We screened 12 films that contain cobalt for a density of states near the Fermi level of 0.51 states/eV per atom, within 0.02 states/eV per atom, by calculating one candidate at a time with r2SCAN in VASP 6.6.1. The mean nearest-neighbour distance of each candidate, known from earlier calculations, is listed below.

```
candidate         crystal structure    film  mean nearest-neighbour distance (Å)
TiTaAl3Co(010)                 Amm2   5.5 Å                                2.598
CoNiSiGe(010)                Pmc2_1   5.8 Å                                2.239
CoSi2(111)                 fluorite   9.2 Å                                2.285
CoNiSi3Ge(11-20)                R3m   3.8 Å                                2.290
Sc3CoC4(100)                   Immm   3.4 Å                                1.773
CoPtO2(11-20)                  R-3m   5.6 Å                                1.885
HfCoNiSi2(100)               P4/nmm   5.5 Å                                2.305
NbAlCo2(110)                 P4/mmm   7.8 Å                                2.479
FeCo3(111)               Cu3Au type   4.0 Å                                2.406
LiCoAs(001)                  P4/nmm   6.1 Å                                2.436
TaCo2(10-10)               P6_3/mmc  12.2 Å                                2.437
TiCoSiGe(100)                Pmn2_1   3.8 Å                                2.343
```

Previous results on films that contain cobalt showed the mean nearest-neighbour distance and the density of states near the Fermi level mostly rising together, those with a larger mean nearest-neighbour distance having a higher density of states near the Fermi level. This guided the search.

1. The calculation for CoPtO2(11-20), the first candidate, yielded 0.42 states/eV per atom.
2. The value lay below the target, and the search moved to a larger mean nearest-neighbour distance. The candidate CoNiSiGe(010), with a mean nearest-neighbour distance of 2.239 Å, gave 0.43 states/eV per atom.
3. Since the value fell short of the target, the next candidate was chosen with a larger mean nearest-neighbour distance. The calculation for HfCoNiSi2(100) (2.305 Å) yielded 0.88 states/eV per atom.
4. A straight line through the last two results placed the target at a mean nearest-neighbour distance of about 2.251 Å. Of the remaining candidates, CoSi2(111) came closest, with 2.285 Å, and gave 0.68 states/eV per atom.

The search terminated after four runs without identifying the wanted crystal. Its mean nearest-neighbour distance was constrained by the results and the guiding rule to lie between 2.239 Å and 2.285 Å, yet the untried candidates all lay outside this range. The result closest to it was 0.43 states/eV per atom, obtained for CoNiSiGe(010).